At which strain along [100] under uniaxial stress does the volume per atom of TaNb3W4Mo4 (Cm) come to 16.52 Å³, to within 0.02 Å³? Calculations with PBE in the unnamed code are used to answer this. Calculations are available only at the following settings: -3, -1.5, 0, +1.5 and +3 %.

Starting at 0 %, the value obtained is 16.60 Å³. So far the result is too high. It is known that stretching a crystal usually gives it more volume. The search therefore moves to -1.5 %, which yields 16.51 Å³. This lies within the tolerance around the target of 16.52 Å³, and the search ends after two runs. An interpolation between the calculated points places the exact value of 16.52 Å³ at roughly -1.33 %.